# Tuning the in-plane stress of TiO2 (P4_2/mnm) by biaxial strain in the (001) plane

For TiO2 (P4_2/mnm), we look for the biaxial strain in the (001) plane that gives an in-plane stress of 3.3 GPa within 0.4 GPa, using PBEsol calculations in VASP. Runs are possible only at -1, -0.5, +0.5 and +1 %, and the search therefore stays within this set.

The first run, at +0.5 %, gives 1.8 GPa. So far the value is too low. We know that more stretching needs more tensile stress. The next run therefore uses +1 % and returns 3.5 GPa. With this result inside the tolerance around the target of 3.3 GPa, the search concludes after two runs.